For CdHgSeS (R3m), we look for the strain along [0001] under uniaxial stress at which the volume per atom equals 26.29 Å³ within 0.01 Å³. Each run uses LDA in CP2K 2026.2. Our calculations admit no settings other than 0, +0.8, +1.6 and +2.4 %.

The search opens with a run at 0 %. It yields 26.13 Å³.

The value so far is too low. Since stretching a crystal usually gives it more volume, the next run moves to +1.6 %, which gives 26.28 Å³.

This lies within the tolerance, and the search ends after two runs.